I searched 10 crystals of space group Pm-3m for a density of 4.601 g/cm³, allowing 0.300 g/cm³ either way, calculating one candidate at a time with PBE in VASP. I already had the mean atomic mass of each candidate. The list follows.

| candidate | mean atomic mass (u) |
|---|---|
| Zn3PbN | 83 |
| CrAu3P | 135 |
| W3N4 | 87 |
| Si6N | 26 |
| NbC4 | 28 |
| Sr4Bi | 112 |
| Sr3NbZn | 84 |
| Ba3As2 | 112 |
| Si5P3 | 29 |
| Zn4Tl | 93 |

For crystals of space group Pm-3m, the earlier data suggest a pattern: the mean atomic mass and the density mostly rise together. So when I needed a higher density, I looked at candidates with a higher mean atomic mass.

I started with NbC4, whose density came out as 3.233 g/cm³. To bring the value up, I turned to a crystal with a higher mean atomic mass. That was Si5P3, at 29 u, which gave 3.105 g/cm³. The result for Si5P3 moved away from the target, against the rule of thumb, so the mean atomic mass is not all that counts here. I carried on with the search regardless. Since the result was too low, the next candidate needed a higher mean atomic mass. I chose Zn3PbN, with 83 u, and got 4.803 g/cm³. The value is close enough to 4.601 g/cm³, so this crystal is the one I wanted, found after three runs.